Which share of Se replaced by S brings the lattice parameter a of Bi2TeSe2 (R-3m) to 7.213 Å, within 0.007 Å? HSE06+D3 calculations in VASP are made at several settings to find out. The available settings are limited to 0, 33.3, 66.7, 83.3 and 100 %.

At 100 %, the first result is 7.166 Å. With the extreme setting, the first result was too low. The search therefore continued on the one remaining side with 83.3 %, which gave 7.190 Å.

By a straight line through the two latest values, the target lies at about 67 %. At 66.7 %, the nearest setting, the result is 7.213 Å. The target of 7.213 Å is met within the tolerance, and the search is complete.